For CdSnO2 (P2_1/m), which pressure gives a volume per atom of 16.48 Å³, within 0.10 Å³? We answer this with calculations in UPET 0.3.1, using PET-MAD-S 1.6+D3(BJ). Calculations can be run only at the following settings: 0, 2, 4 and 8 GPa.

The search starts at 0 GPa. The result there is 16.71 Å³.

The current value is too high. It is known that pressure lowers the volume per atom, so the appropriate next step is 4 GPa, for which the value is 15.61 Å³.

As the target lies between the results for 0 GPa and 4 GPa, a run at 2 GPa, between them, comes next. It gives 16.09 Å³.

Since 0 GPa and 2 GPa are adjacent settings whose results lie on opposite sides of 16.48 Å³, and neither is close enough, no setting satisfies the tolerance. The best available is 0 GPa, which gives 16.71 Å³. Linear interpolation suggests the target would lie at about 0.7 GPa.